In this example we ask at which pressure the volume per atom of TiNbRu2 (Heusler) reaches 14.40 Å³, within 0.05 Å³. We answer the question with calculations using PBEsol in VASP 6.6.1. It should be kept in mind that runs are possible at 0, 5, 10 and 15 GPa and at no other settings.

We begin at 0 GPa and obtain 14.80 Å³. The value so far is too high. We know that pressure lowers the volume per atom, so the next setting to try is 10 GPa. It gives 14.25 Å³.

A straight line through the last two results reaches the target at about 7.3 GPa. The nearest available setting is 5 GPa, which gives 14.51 Å³. The results for 5 GPa and 10 GPa bracket the target of 14.40 Å³, and there is no setting between them. Neither result lies within the tolerance. The best we can report is 5 GPa, which gives 14.51 Å³, together with a linear estimate of about 7.1 GPa for the setting that would meet the target.

The following table summarizes the runs discussed so far, arranged in the sequence in which they were performed.

```
pressure (GPa)  volume per atom (Å³)
0                              14.80
10                             14.25
5                              14.51
```